## How to search crystals that contain tin for a target Debye temperature

Which of these 10 crystals that contain tin has a Debye temperature of 288.36 K, to within 9.00 K? To find out, we calculate the Debye temperature for one candidate at a time, using PET-OMat-S in UPET 0.3.1. Before we start, it helps to look at the known mean atomic mass of each candidate, listed below.

| candidate | mean atomic mass (u) |
|---|---|
| In2CdSnAs2P2 (Fmm2) | 84.1 |
| NiPdSn2 (P-3m1) | 100.6 |
| SnO (rock salt) | 67.4 |
| CdSnPbCl6 (P312) | 72.3 |
| Ni3AuSn4 (Pmma) | 106.0 |
| FeRu2Sn (Heusler) | 94.2 |
| Ni3Sn2Bi2 (Cm) | 118.8 |
| TiSnPbC (P3m1) | 96.4 |
| InCuAg4Sn2 (Pm) | 105.9 |
| Si4SnC5 (P3m1) | 29.1 |

When we choose among the candidates, a pattern from earlier results helps. In crystals that contain tin, those with a higher mean atomic mass mostly have a lower Debye temperature.

The first candidate is TiSnPbC. Its Debye temperature comes out as 233.94 K. Since the value is too low, a crystal with a lower mean atomic mass is chosen next. This is In2CdSnAs2P2, with 84.1 u, and it gives 255.38 K. From a straight line through the two most recent results, we aim for a mean atomic mass of about 65.2 u. The nearest candidate left is SnO, at 67.4 u, and the calculation gives 289.66 K. This matches the target of 288.36 K, so this crystal is the one we were looking for. The search took three runs.